For Nb2AsP (Imm2), I look for the strain along [010] under uniaxial stress at which the density comes to 7.43 g/cm³, within 0.01 g/cm³, using PBEsol in Quantum ESPRESSO 7.5. I can run the calculations at -1.5, 0, +1.5 and +3 % and at no other settings.

The first run, at 0 %, gives 7.40 g/cm³.

At this point the result is too low, and stretching a crystal usually lowers its density. That points to -1.5 %, and the run there gives 7.43 g/cm³.

This meets the target 7.43 g/cm³ within the tolerance, so no further runs are needed.